A target volume per atom among crystals that contain cobalt

Which of 10 crystals that contain cobalt has a volume per atom of 17.020 Å³, within 0.200 Å³? The volume per atom is calculated with PBEsol in GPAW, one candidate at a time. Before any calculation, the mean atomic mass of every candidate is at hand:

```
candidate,mean atomic mass (u)
Fe7Co (Im-3m),56
MnCo4W3P4 (Pm),81
AlCoCu (P3m1),50
Ta2Co (antifluorite),140
CoCuAuSn (P3m1),110
TiFe2Co2Ni7 (P-4m2),57
CoPt3Si4 (P2_1/m),95
TiCo2 (P6_3/mmc),55
NbCoCuAg (Pmmm),81
Co2Ni (CdI2 type),59
```

In earlier results for crystals that contain cobalt, those with a higher mean atomic mass mostly had a larger volume per atom. This rule shapes which candidate comes next. The first calculation is for AlCoCu. It yields 12.027 Å³. The result falls short. We turn to a crystal with a higher mean atomic mass: CoCuAuSn, at 110 u. Its result is 16.698 Å³. This is below the target. A candidate with a higher mean atomic mass should help, and Ta2Co has one, at 140 u. Its result is 16.927 Å³. With 16.927 Å³, Ta2Co is the crystal we were looking for. It took three runs to find it.